Target minimum direct gap in crystals that contain nitrogen

This search looks for a minimum direct gap of 2.111 eV, within 0.090 eV, among 8 crystals that contain nitrogen. Each candidate is calculated in turn, using mBJ in VASP 6.6.1. Before these calculations, all structures had been relaxed with PBEsol.

The mean atomic mass is already known for each candidate:

| candidate | mean atomic mass (u) |
|---|---|
| Hf3N4 (Fd-3m) | 84.50 |
| YAl2InN4 (I-4) | 39.21 |
| AlGa2N3 (P6_3mc) | 34.74 |
| Mg3Zn3W2N8 (Pm) | 46.80 |
| Al2BN3 (Immm) | 17.80 |
| ScInN2 (P4/mmm) | 46.95 |
| AlN (zinc blende) | 20.49 |
| CdCN2 (R-3m) | 38.11 |

Among crystals that contain nitrogen, a higher mean atomic mass mostly goes with a smaller minimum direct gap. Earlier results show this, and the search uses it.

1. The search begins with CdCN2, which gives 4.045 eV.
2. This is too high. So a crystal with a higher mean atomic mass is next: Hf3N4, with 84.50 u. It gives 2.170 eV.

This crystal meets the target of 2.111 eV. The search ends here.